Target: a mean nearest-neighbour distance of 3.115 Å for Bi2Te3 (R-3m), within 0.001 Å. The setting varied is pressure, and the mean nearest-neighbour distance is calculated with PBEsol using VASP. Runs are available only at 0, 1, 2 and 3 GPa.

Starting at 1 GPa yields 3.124 Å. At this stage the value is too high. Given that pressure usually brings the atoms closer together, 2 GPa is the setting to try. It returns 3.114 Å. Since this is within tolerance, the search ends after two runs. Between the runs, interpolation puts exactly 3.115 Å at about 1.90 GPa.